The task is to find, among 10 crystals that contain bismuth, one with a bulk modulus of 73.9 GPa within 3.0 GPa. Each candidate is calculated in turn with PBEsol in the unnamed code.

From earlier calculations, the candidates have the formation energies shown in the table.

| candidate | structure | formation energy (eV/atom) |
|---|---|---|
| ThBi | NiAs type | -0.50 |
| In4BiAs3 | P-43m | -0.10 |
| ThBi | CsCl type | -0.59 |
| Cd2BiSbO6 | R3 | -1.27 |
| CdBiO3 | R3 | -1.06 |
| InBi | zinc blende | 0.05 |
| ThBi | Imma | -0.37 |
| PtBi | NiAs type | -0.26 |
| In4Bi3As | P-43m | 0.02 |
| Sn3Bi | I-42d | -0.01 |

For crystals that contain bismuth, earlier results suggest that a higher formation energy mostly comes with a lower bulk modulus. The candidates are picked with this in mind.

First comes In4BiAs3. Its bulk modulus is 49.1 GPa. Too low. Next is ThBi (NiAs type), chosen for its lower formation energy of -0.50 eV/atom, and it gives 71.7 GPa. Match found. The search is complete after two runs.